Among 10 crystals that contain nitrogen, we look for one with a band gap of 1.955 eV ± 0.100 eV. Candidates are calculated one by one with PBE0 in the unnamed code. Before these calculations, the structures were relaxed with PBE. The table lists the known mean atomic mass of every candidate.

| candidate | mean atomic mass (u) |
|---|---|
| Sc3InN4 (R-3m) | 38 |
| ZrGeN2 (R-3m) | 48 |
| Sn3N4 (P31c) | 59 |
| Sc3GaN4 (P4/mmm) | 33 |
| LaSc3N4 (Cmmm) | 41 |
| Sc2Si3N4O3 (P-42_1m) | 23 |
| Lu2Si3N4O3 (P-42_1m) | 45 |
| AlBN2 (P-4m2) | 16 |
| YScAlN3 (P3m1) | 34 |
| ScAlN2 (R-3m) | 25 |

Among crystals that contain nitrogen, a higher mean atomic mass has mostly gone with a smaller band gap in earlier results, and the search uses this. For YScAlN3, the first candidate, the calculated band gap is 2.067 eV. The result lies above the target. A crystal with a higher mean atomic mass comes next, Sc3InN4 (38 u), and gives 2.441 eV. The result for Sc3InN4 moved away from the target, against the rule of thumb, so the mean atomic mass is not all that counts. The search continues. Since the value exceeds the target, we pick Lu2Si3N4O3, with a higher mean atomic mass of 45 u. Its result is 4.602 eV. Contrary to what its mean atomic mass suggests, the value for Lu2Si3N4O3 moved away from the target. Factors other than the mean atomic mass matter, and the search goes on. Since the value exceeds the target, we pick Sn3N4, with a higher mean atomic mass of 59 u. Its result is 1.994 eV. This crystal is the one that was looked for, so the search ends after four runs.